The goal is a formation energy of −1.337 eV/atom, within 0.050 eV/atom, among 10 crystals that contain molybdenum. We calculate candidates one by one with PBEsol in CP2K. Below, each candidate comes with its known mean atomic mass.

\begin{tabular}{lr}
\hline
candidate & mean atomic mass (u) \\
\hline
TiMoN (C2) & 52.61 \\
WMoSiB (P3m1) & 79.67 \\
WMoSiC (P3m1) & 79.97 \\
NbMo3 (Cu3Au type) & 95.19 \\
Cr2MoO9 (Cmmm) & 28.66 \\
HfVMo2N4 (Pmm2) & 59.67 \\
NiMoSi2 (P4/mmm) & 52.70 \\
TiMo (Cmmm) & 71.91 \\
Ta2WMoP4 (Pmm2) & 95.70 \\
Ti2Nb2MoN5 (Cm) & 44.75 \\
\hline
\end{tabular}

The choice of candidates follows earlier results for crystals that contain molybdenum, in which those with a higher mean atomic mass mostly show a higher formation energy.

We begin with NbMo3 and obtain a formation energy of 0.459 eV/atom.

The result is too high. Next comes Ti2Nb2MoN5, whose mean atomic mass is lower at 44.75 u, and it yields −1.348 eV/atom.

This crystal matches the target of −1.337 eV/atom, and the search ends.